Finding which of the 9 crystals that contain neodymium has a density of 5.117 g/cm³, within 0.100 g/cm³, meant calculating the candidates one after the other, which I did with PBEsol in VASP.

The mean atomic mass was known beforehand for all candidates, and I have listed it in the table below.

| candidate | mean atomic mass (u) |
|---|---|
| NdGaO3 (Pnma) | 52.39 |
| Nd2TeO2 (P-3m1) | 89.62 |
| NdVO3 (cubic perovskite) | 48.64 |
| Nd2S3 (P-3m1) | 76.93 |
| Nd3InN (Pm-3m) | 112.31 |
| K2LaNdO4 (I-4m2) | 53.17 |
| NdAuSO (P4/nmm) | 97.32 |
| Na2LaNdO4 (I-4m2) | 49.14 |
| Li2LaNdO4 (I-4m2) | 45.13 |

For crystals that contain neodymium, earlier results show the mean atomic mass and density mostly rise together: where the mean atomic mass is higher, the density is mostly higher as well. That guided the choice. The first candidate was Nd2S3, with a density of 5.412 g/cm³. To bring the value down, the next candidate needed a lower mean atomic mass, so I took K2LaNdO4 (53.17 u), which gave 5.125 g/cm³. That makes this crystal the one being looked for, and the search stops here.